Which of 13 crystals of space group Amm2 has a minimum optical phonon frequency of 109 cm⁻¹, within 4 cm⁻¹? Candidates are calculated one by one with PET-OMAD-S in UPET 0.3.1.

For each candidate, earlier calculations have already given the bulk modulus:

| candidate | bulk modulus (GPa) |
|---|---|
| NaAgCl2 | 33 |
| Mo6BC3 | 317 |
| Ga4BiSb3 | 46 |
| TaW2CN2 | 350 |
| Ta2Nb3P5 | 184 |
| TiSi3C4 | 194 |
| Ca2AgSn | 37 |
| HfTaNb4N6 | 286 |
| Zn3Pt3SiSn | 140 |
| La2ZnSi | 57 |
| Ta2Nb3C5 | 262 |
| TaCuSe3 | 73 |
| TaNbSi2 | 173 |

In earlier results on crystals of space group Amm2, bulk moduli and minimum optical phonon frequencies mostly rise together: a higher bulk modulus, a higher minimum optical phonon frequency. That guides the choice.

1. First up: Ca2AgSn. Result: 77 cm⁻¹.
2. To bring the value up, the next candidate has a higher bulk modulus: Zn3Pt3SiSn (140 GPa). It returns 29 cm⁻¹.
3. Bulk modulus pointed one way, but the result for Zn3Pt3SiSn went the other. The rule of thumb has limits. To bring the value up, the next candidate has a higher bulk modulus: TaW2CN2 (350 GPa). It returns 126 cm⁻¹.
4. The last two points suggest, on a straight line, a bulk modulus of about 313 GPa. With 317 GPa, Mo6BC3 is the closest remaining choice, giving 111 cm⁻¹.

Done in four runs: this crystal is the one that was looked for.